This search looks among 12 crystals with the zinc-blende structure for a width of the top valence band of 3.3 eV within 0.2 eV. Each candidate is calculated in turn with PBEsol in the unnamed plane-wave code. From earlier calculations, volume per atom is already known for each candidate:

```json
[
  {"candidate": "KI", "volume per atom (Å³)": 60.5},
  {"candidate": "GaAs", "volume per atom (Å³)": 22.6},
  {"candidate": "ZnS", "volume per atom (Å³)": 19.2},
  {"candidate": "CsBr", "volume per atom (Å³)": 64.4},
  {"candidate": "AlSb", "volume per atom (Å³)": 29.2},
  {"candidate": "BAs", "volume per atom (Å³)": 13.6},
  {"candidate": "LiF", "volume per atom (Å³)": 10.0},
  {"candidate": "MgTe", "volume per atom (Å³)": 33.4},
  {"candidate": "BeS", "volume per atom (Å³)": 14.2},
  {"candidate": "BP", "volume per atom (Å³)": 11.5},
  {"candidate": "LuN", "volume per atom (Å³)": 16.3},
  {"candidate": "AlAs", "volume per atom (Å³)": 22.8}
]
```

For crystals with the zinc-blende structure, earlier results indicate that width of the top valence band mostly falls where volume per atom is larger. The search uses this to pick candidates.

The first candidate is KI, with a width of the top valence band of 0.1 eV.

Too low. Next is AlSb, whose volume per atom of 29.2 Å³ is smaller, with a result of 2.7 eV.

Next, GaAs is chosen, since its volume per atom of 22.6 Å³ lies nearest to the 22.0 Å³ given by a straight line through the last two results. It gives 3.4 eV.

That matches 3.3 eV closely enough, so the search stops after three runs.